To find the biaxial strain in the (100) plane at which AlGaIn2P4 (I-4) has a density of 4.00 g/cm³ (within 0.01 g/cm³), I ran a series of GFN1-xTB calculations with tblite. Runs are only possible at -2, -1, 0 and +1 %, so the answer has to come from one of those settings.

A first calculation at 0 % comes out at 3.92 g/cm³. At this point the result is too low. We know that stretching a crystal usually lowers its density, so the search moves to −1 %, and that run gives 3.96 g/cm³. Following a linear estimate based on the last two runs, the target lies near −2.0 %. The nearest available choice, −2 %, gives 4.00 g/cm³. This is close enough to the target of 4.00 g/cm³, and the search ends after three runs.